**Following the band gap of SnO2 (rutile) as the strain along [110] under uniaxial stress changes, up to the target value**

We want the strain along [110] under uniaxial stress at which SnO2 (rutile) has a band gap of 0.97 eV, give or take 0.01 eV. To find it we run PBEsol calculations with GPAW. We're limited here, because the only settings available for a run are -0.8, 0, +0.8 and +1.6 %.

We start at 0 %, which gives 1.01 eV. We're too high, and we need a second point to see the trend, so we run at −0.8 %. The result is 1.05 eV.

From the last two runs, a straight line suggests about +0.80 %. So +0.8 % is next, being the nearest we have, and it comes out at 0.97 eV. That is within the tolerance of the target, so the search stops here.